# Finding the share of Li replaced by Na that gives LiGaSeS (P3m1) a chosen mean nearest-neighbour distance

At what share of Li replaced by Na is the mean nearest-neighbour distance of LiGaSeS (P3m1) equal to 2.6469 Å, within 0.0040 Å? PBE calculations in GPAW give the answer. The available settings are 0, 33.3, 66.7 and 100 %, and no others can be run.

At 0 % the result is 2.5768 Å. Starting at the extreme setting left a value that is too low. Every remaining setting lies on one side. The next run uses 66.7 % and gives 2.6112 Å. Right direction, too short a step. The next run goes on to 100 % and gives 2.6493 Å. This is within the tolerance of the target, so the search ends.

All runs described above are collected here in the order of execution.

| share replaced (%) | mean nearest-neighbour distance (Å) |
|---|---|
| 0 | 2.5768 |
| 66.7 | 2.6112 |
| 100 | 2.6493 |